K (bcc): setting the transverse strain by strain along [110] under uniaxial stress

The question is which strain along [110] under uniaxial stress brings the transverse strain of K (bcc) to 1.4 %, within 0.1 %. Calculations with PBEsol in the unnamed plane-wave code answer it. The available settings are -2, -1, +1 and +2 %. No others can be run.

Starting at +2 % yields -1.0 %. The value so far is too low. It is known that a crystal that is stretched in one direction usually shrinks across it. This points to -1 %. The run there gave 1.0 %. Fitting a straight line to the last two points puts the target at about -1.6 %. The run at -2 %, the nearest option, gives 1.4 %. The result lies within the tolerance. No further runs are needed.